The aim is a band gap of 5.663 eV (tolerance 0.009 eV) for LiBO2 (P2_1/c), to be reached by varying the strain along [001] under uniaxial stress. Calculations use PBEsol in Quantum ESPRESSO. No setting other than -2.25, -1.5, -0.75 and 0 % can be sampled.

We start at 0 % and obtain 5.544 eV. The first run used a setting at one end of the available range and gave a value below the target, so only settings on one side remain. The next run, at −0.75 %, gives 5.600 eV. The last two results, joined by a straight line, meet the target at roughly −1.59 %. At −1.5 %, the nearest setting, the calculation yields 5.661 eV. The search is complete after three runs, since this value matches the target within the tolerance.